## Target band gap for BeO (P4_2/mnm): search over biaxial strain in the (110) plane

This search targets a band gap of 7.33 eV, within 0.04 eV, for BeO (P4_2/mnm), varying the biaxial strain in the (110) plane. All runs use r2SCAN+D3(BJ) in the unnamed code. Runs can be performed at 0, +1.5, +3 and +4.5 %, and at no other setting.

A first calculation at 0 % gives 8.19 eV. The first run used the extreme setting at one end of the available range, and its value was already too high. Only settings on one side of it could therefore bring the value down, and the next run used +1.5 %, which gave 7.91 eV. A linear estimate based on the last two runs points to about +4.6 %, and the nearest available setting, +4.5 %, yields 7.30 eV. This is within the tolerance, and the search was stopped after three runs.